Which strain along [010] under uniaxial stress gives Pt3Ge2 (Cmcm) a uniaxial stress of 1.5 GPa, within 0.3 GPa? To find out, we ran PBEsol calculations in GPAW at several settings. The calculations are restricted to the following settings: -2.4, -1.2, +1.2 and +2.4 %.

The initial setting is −2.4 %, and it gives −3.3 GPa. With the value too low, the choice of the next setting follows from the fact that more stretching needs more tensile stress. Accordingly, −1.2 % is tried next, and it yields −1.7 GPa. A straight line through the last two runs reaches the target at about +1.2 %. The nearest available setting is +1.2 %, which gives 1.7 GPa. The result is close enough to the target of 1.5 GPa, and the search stops after three runs.